Finding the biaxial strain in the (0001) plane that gives ZrNb3C4 (R-3m) a chosen mean nearest-neighbour distance

We searched for the biaxial strain in the (0001) plane that gave ZrNb3C4 (R-3m) a mean nearest-neighbour distance of 2.228 Å, within 0.003 Å. The calculations used PET-OMAD-S in UPET 0.3.1. We could run the calculations at -3, -1.5, 0, +1.5 and +3 % and at no other settings.

We started at +1.5 %. The result was 2.255 Å.

Stretching a crystal usually moves its atoms apart. The value so far was too high, so this fixed the side to search. We ran 0 % and obtained 2.242 Å.

Fitting a straight line to the last two points gave about −1.6 %. At −1.5 %, the nearest available setting, the value was 2.229 Å.

The target was 2.228 Å, and this result fell within the tolerance. The search ended.